Goal: find the share of O replaced by F that brings the lattice parameter a of Sc2ZnGeO6 (R3) to 5.258 Å within 0.002 Å, using SevenNet-l3i5 calculations in SevenNet 0.13.0. The settings open to me are 0, 2.38, 4.17 and 16.67 %. Nothing in between can be run.

The first run, at 2.38 %, gives 5.263 Å. The value is above the target. With only one point I cannot tell which way to move, so I ran a second calculation at 0 %, which gives 5.257 Å. This value is acceptable, and I stopped the search.